Finding the biaxial strain in the (110) plane that sets the density of GaInAsP (P-4m2)

At which biaxial strain in the (110) plane does the density of GaInAsP (P-4m2) reach 4.88 g/cm³, within 0.01 g/cm³? PBE calculations in the unnamed code are used to find out. Runs are available only at -3.6, -2.4, -1.2 and 0 %.

At 0 %, the starting point, the result is 4.82 g/cm³. The current value is too low, and stretching a crystal usually lowers its density. This points to −2.4 % as the next setting. It gives 4.95 g/cm³. From the last two runs, a straight line places the target at roughly −1.1 %, so the nearest available setting, −1.2 %, is run next and gives 4.88 g/cm³. This meets the target of 4.88 g/cm³ within the allowed deviation. No further runs are needed.